The strain along [0001] under uniaxial stress at which the volume per atom of Au5Sn (R32) reaches 17.880 Å³, within 0.007 Å³, is sought here by calculations with PBEsol in the unnamed code. The settings considered here are restricted to 0, +0.8, +1.6 and +2.4 %.

An initial run is made at +1.6 % and results in 17.970 Å³.

It is known that stretching a crystal usually gives it more volume. With the current value too high, the calculation was therefore repeated at 0 %, which yielded 17.878 Å³.

With this value, the target of 17.880 Å³ is met within the tolerance, so the search was ended after two runs.